## A search over the biaxial strain in the (11-20) plane for a target mean nearest-neighbour distance of Nb4AlC3 (P6_3/mmc)

The aim is to find the biaxial strain in the (11-20) plane at which the mean nearest-neighbour distance of Nb4AlC3 (P6_3/mmc) equals 2.242 Å to within 0.002 Å. I use r2SCAN calculations carried out with VASP 6.6.1. The settings available to me were -2.25, -1.5, -0.75 and 0 %, and I have no results in between.

I begin at 0 %, where I find 2.282 Å. At this point my result was too high. It is known that stretching a crystal usually moves its atoms apart, so the next setting I chose was -1.5 %, and it yielded 2.255 Å. The last two runs, joined by a straight line, put the target at roughly -2.22 %. At -2.25 %, the nearest available setting, I find 2.242 Å. This is close enough to 2.242 Å to meet the tolerance, and I stopped there.